We seek the strain along [001] under uniaxial stress that brings the volume per atom of WMo3S8 (Imm2) to 17.21 Å³. The tolerance is 0.01 Å³. Calculations use PBE+D3(BJ) in VASP. Calculations are available only at -0.75, 0, +0.75 and +1.5 %.

The first run, at 0 %, gives 17.30 Å³. Because stretching a crystal usually gives it more volume, a result that is too high points to −0.75 %. That setting gives 17.22 Å³. The target is reached within the tolerance. In total, two runs were made.